Thickness of a film with (111) faces as a handle on the mean nearest-neighbour distance of Mn8N (Fm-3m)

The question is at which thickness of a film with (111) faces the mean nearest-neighbour distance of Mn8N (Fm-3m) reaches 2.0338 Å, within 0.0010 Å. I answered it with PET-OMat-S calculations in UPET. We can only run at 4.1, 8.2, 12.4 and 16.5 Å, which means the closest match among those is the best we can report.

Starting at 16.5 Å, the result is 2.0366 Å. Since the first run used an extreme setting and its value was too high, the search can only move one way from there. The next run, with 8.2 Å, gave 2.0269 Å. With the target bracketed by 8.2 Å and 16.5 Å, the next setting is 12.4 Å, between them. That gives 2.0333 Å. That sits within the tolerance of the target, so no further runs are needed. Total: three runs.